**Which share of Al replaced by Cu gives Al (fcc) the wanted lattice parameter a**

The task for Al (fcc) is to find the share of Al replaced by Cu that brings its lattice parameter a to 3.629 Å, within 0.020 Å, using r2SCAN calculations in the unnamed plane-wave code. Of all possible settings, only 0, 25, 75 and 100 % can be used in a run.

Starting point 100 % yields 3.577 Å.

Undershoot on run one, taken at the limit of the settings. Moving inward to 25 %, the value is 3.887 Å.

Bracketed by 25 % and 100 %. Next is 75 %, which sits between them, with 3.642 Å.

This meets the tolerance. Search finished.

Between the runs, interpolation places the exact target of 3.629 Å at about 80.0 %.